Task: find the pressure that gave CdSnO2 (P4mm) a minimum direct gap of 1.593 eV, to within 0.009 eV. The calculations were done with HSE06@PBE in GPAW 26.7.0. The calculations started from structures that had been relaxed with r2SCAN+D3(BJ). The available settings were 0, 1, 2 and 3 GPa, and no calculations were made between or beyond them.

Starting at 0 GPa, we found 1.469 eV. With the first run at the end of the available range and its result too low, every remaining candidate lay on one side. We took 2 GPa next and obtained 1.593 eV. This fell within the tolerance, so the search was complete after two runs.